Which of 10 crystals that contain fluorine has a band gap of 4.36 eV, within 0.20 eV? Candidates are calculated one by one with LDA in GPAW. Geometry came from a prior r2SCAN relaxation.

Candidates with their known mean atomic mass:

| candidate | structure | mean atomic mass (u) |
|---|---|---|
| Cs2SBrF6 | Fm-3m | 49.2 |
| Rb2KAsF6 | Fm-3m | 39.9 |
| Tl6SiGeF14 | Cmmm | 72.4 |
| Ca3PbF8 | Pm-3m | 40.0 |
| Na3InF6 | Fm-3m | 29.8 |
| AuF | I4_1/amd | 108.0 |
| Cs2TeBrF6 | Fm-3m | 58.7 |
| Cs2SeBrF6 | Fm-3m | 53.9 |
| Cs2PtI3F3 | Fmm2 | 99.8 |
| YOF | half-Heusler | 41.3 |

Earlier results on crystals that contain fluorine show a trend: where mean atomic mass is higher, band gap is mostly smaller. Candidates are chosen with this in mind.

Na3InF6 is run first and gives 4.66 eV. Result too high. Next candidate Rb2KAsF6, mean atomic mass 39.9 u, higher than before. Result 4.33 eV. That matches the target of 4.36 eV, so this crystal is the answer. Search closed after two runs.